We have 9 crystals that contain oxygen. We want one whose Debye temperature is 424.2 K, give or take 10.0 K. The Debye temperature comes from SevenNet-0+D3(BJ) calculations in SevenNet 0.13.0, one crystal after another. The table lists the volume per atom for each candidate. These values come from earlier calculations.

| candidate | structure | volume per atom (Å³) |
|---|---|---|
| ScTaGe2O8 | I-4m2 | 11.376 |
| KScSn2O6 | Amm2 | 13.483 |
| LuAl2GaO6 | C2/m | 11.444 |
| Ga2InBiO6 | P-3m1 | 12.622 |
| BaTaNO2 | P4mm | 14.110 |
| LuTaO4 | P2_1 | 11.536 |
| La2YCu3O6 | C2/m | 17.056 |
| Ba2Sr4SnPbO2 | P-4m2 | 29.183 |
| K3NaTe2O8 | P-3m1 | 17.593 |

In crystals that contain oxygen, volume per atom and Debye temperature mostly move in opposite directions: a larger volume per atom goes with a lower Debye temperature. Earlier results show this, and we use it here. The search begins with Ga2InBiO6, which gives 389.2 K. Too low. We move to a smaller volume per atom and pick ScTaGe2O8, whose volume per atom is 11.376 Å³. This gives 537.3 K. A straight line through the last two results reaches the target at a volume per atom near 12.328 Å³. The closest candidate still left is LuTaO4 (11.536 Å³), which gives 429.9 K. The result is within the tolerance of the target. We have found the crystal.